This part of the data set looks for a crystal among 11 crystals of space group R3 whose formation energy is -2.913 eV/atom, to within 0.100 eV/atom. Candidates are calculated one after the other with PBEsol in VASP 6.6.1. Earlier calculations give the mean nearest-neighbour distance of each candidate, and these values are listed in the following table.

```
candidate   mean nearest-neighbour distance (Å)
Ag6SbPS6                                  2.357
InAu4Sb                                   2.817
Mg2TiSiO6                                 1.858
Mg2ZrTiO6                                 1.987
LiMnBe3Au3                                2.427
LaScAlBiO6                                2.027
Al3Ga3WO12                                1.892
AlGa2InSe6                                2.545
Co3RuSi3Ge                                2.330
Sc2AlGaS6                                 2.405
NaTa2AgO6                                 2.064
```

Earlier results for crystals of space group R3 show that those with a larger mean nearest-neighbour distance mostly have a higher formation energy, and this guided the choice of candidates. A first calculation, for InAu4Sb, returns -0.048 eV/atom. Being above the target, this calls for a smaller mean nearest-neighbour distance. The next candidate is therefore NaTa2AgO6, whose mean nearest-neighbour distance of 2.064 Å leads to -2.387 eV/atom. A straight line through the last two results puts the target at a mean nearest-neighbour distance of about 1.895 Å. Of the candidates left, Al3Ga3WO12 comes closest, with 1.892 Å, and gives -2.376 eV/atom. Contrary to the rule of thumb, Al3Ga3WO12 took the value further from the target. The mean nearest-neighbour distance evidently does not decide the outcome by itself, and the search goes on. Since the value lies above the target, the search moves to a smaller mean nearest-neighbour distance and takes Mg2TiSiO6 (1.858 Å), which yields -2.945 eV/atom. This crystal is the one that was looked for, and the search stopped here.